At which biaxial strain in the (010) plane does the density of Ti3GeO8 (Cmmm) come to 4.56 g/cm³, within 0.02 g/cm³? We settle this by calculations with rigid-ion Morse in LAMMPS. Calculations are available only at the following settings: -2.4, -1.2, 0, +1.2 and +2.4 %.

The first run, at 0 %, gives 4.67 g/cm³. The value so far is too high. Since stretching a crystal usually lowers its density, the next setting to try is +2.4 %, which gives 4.51 g/cm³. A straight line through the last two runs reaches the target at about +1.7 %. The nearest available setting is +1.2 %, which gives 4.59 g/cm³. The two neighbouring settings +1.2 % and +2.4 % bracket the target of 4.56 g/cm³, and neither comes within the tolerance. The nearer result belongs to +1.2 % and equals 4.59 g/cm³. Drawing a straight line between the two results suggests that the target would be reached at about +1.7 %.